The volume per atom of AlGa4As3P2 (R3m) is to reach 21.54 Å³, within 0.03 Å³, by choice of the biaxial strain in the (0001) plane. Runs use PET-OMAD-S in UPET 0.3.1. The available settings are limited to -1, -0.5, 0, +0.5 and +1 %.

Starting at 0 % gives 21.70 Å³. So far the result is too high, and because stretching a crystal usually gives it more volume, the search moves to −1 %: 21.37 Å³. A linear estimate through the last two results gives about −0.48 %. Nearest available is −0.5 %: 21.53 Å³. The result is within the tolerance, and the search stops.